I looked for the biaxial strain in the (001) plane at which the maximum zone-centre phonon frequency without LO shift of Si2GeN4 (Imma) comes to 882.0 cm⁻¹, within 2.0 cm⁻¹, using PBE in the unnamed code. The setup allows runs at -0.8, 0, +0.8 and +1.6 % and at no other settings.

Starting at -0.8 % gives 895.0 cm⁻¹. With the first run at the limit of the range giving a value that was too high, every remaining setting lies on one side of it. Next in line was +0.8 %, which gave 869.2 cm⁻¹. A linear estimate through the last two runs gives about +0.01 %. 0 % is the nearest setting there, with 882.0 cm⁻¹. This lies within the tolerance of the target, which ends the search.